The task is to find the strain along [0001] under uniaxial stress at which ZrTe (WC type) has a uniaxial stress of 1.949 GPa, within 0.300 GPa. The runs use PBE in GPAW. At settings other than -2.4, -1.2, +1.2 and +2.4 %, no runs are possible.

Run one is made at -1.2 % and gives -1.473 GPa. Known from physics: more stretching needs more tensile stress. With the current value too low, the search moves to +1.2 % and obtains 1.398 GPa. The last step went the right way but not far enough, so the next run is at +2.4 %, further on. It gives 2.797 GPa. The target of 1.949 GPa lies between the results for +1.2 % and +2.4 %, which are neighbouring settings, but neither result is within the tolerance. The closest is +1.2 %, with 1.398 GPa. A straight line between the two results reaches the target at about +1.7 %.